Which strain along [0001] under uniaxial stress brings the Fermi velocity of PtTe2 (CdI2 type) to 5.39 ×10⁵ m/s, within 0.02 ×10⁵ m/s, can be answered with r2SCAN+rVV10 calculations in VASP 6.6.1, and that is what was done here. The calculations can only be done at 0, +1, +2 and +3 %, not at values in between.

Starting at 0 %, the calculation yields 5.52 ×10⁵ m/s. The first run used the setting at the very end of the range, and its result was too high, so the search continued with the settings on the only side left, beginning with +1 %. It gave 5.44 ×10⁵ m/s. Drawing a straight line through the two most recent points puts the target near +1.6 %, so the next run is at +2 %, the closest setting available, and it yields 5.36 ×10⁵ m/s. The target of 5.39 ×10⁵ m/s lies between the results for +1 % and +2 %, which are neighbouring settings, but neither result is within the tolerance. The closest is +2 % at 5.36 ×10⁵ m/s, and a straight line between the two results would reach the target at about +1.6 %.